Target mean nearest-neighbour distance for Co2Pd (CdI2 type): search over strain along [0001] under uniaxial stress

At which strain along [0001] under uniaxial stress does the mean nearest-neighbour distance of Co2Pd (CdI2 type) come to 2.4949 Å, within 0.0007 Å? Calculations with PBE in VASP are used to answer this. Runs can be performed at -1.5, -0.75, 0, +0.75 and +1.5 %, and at no other setting.

At +1.5 %, the first run yields 2.5017 Å.

It is known that stretching a crystal usually moves its atoms apart. As the value was too high, the search moved to 0 %, and the result was 2.4945 Å. This lies within the tolerance of the target value, and the search ends here.